**Search over thickness of a film with (001) faces for a wanted density of states near the Fermi level of Nb (bcc)**

The thickness of a film with (001) faces at which the density of states near the Fermi level of Nb (bcc) reaches 1.143 states/eV per atom, within 0.020 states/eV per atom, was determined by calculations with PBEsol in VASP 6.6.1. Only 4.9, 9.8, 14.7 and 19.6 Å are available as settings for these runs.

The first run, at 9.8 Å, gave 1.027 states/eV per atom. Too low a value was obtained, and one run does not show which way to go. A second run at 4.9 Å gave 0.922 states/eV per atom. Since the value moved away from the target, a run on the other side at 14.7 Å followed and gave 1.157 states/eV per atom. With this result the target of 1.143 states/eV per atom is reached within the tolerance, and the search was ended after three runs.